The search covers 11 crystals that contain fluorine and stops at one whose refractive index at 589 nm with excitons is 1.615, within 0.020. Calculations use HSE06+BSE in VASP, one candidate per run. A prior relaxation with r2SCAN provided the crystal structures for these calculations.

The following table lists the energy of the first bright exciton for each candidate, taken from earlier calculations.

| candidate | first bright exciton (eV) |
|---|---|
| Ca3PbF8 (Pm-3m) | 5.6 |
| HfZnF6 (R-3) | 7.3 |
| Ca4ClF7 (Pm) | 6.4 |
| ZrZnF6 (R-3) | 6.5 |
| ZnTlF3 (cubic perovskite) | 4.6 |
| TiZnF6 (R-3) | 4.7 |
| CaPb3F8 (Pm-3m) | 4.8 |
| RbZnF3 (cubic perovskite) | 6.8 |
| BaF2 (P-62m) | 7.3 |
| KZnF3 (cubic perovskite) | 7.0 |
| CaF2 (P-62m) | 8.0 |

Among crystals that contain fluorine, a higher energy of the first bright exciton mostly goes with a lower refractive index at 589 nm with excitons, according to earlier results. This guides the choice of candidates.

Calculation of RbZnF3 comes first and gives 1.553.

The result lies below the target. Next is Ca4ClF7, whose energy of the first bright exciton of 6.4 eV is lower, and the calculation gives 1.599.

With this value inside the tolerance, the crystal is the one sought, and the workflow finishes after two runs.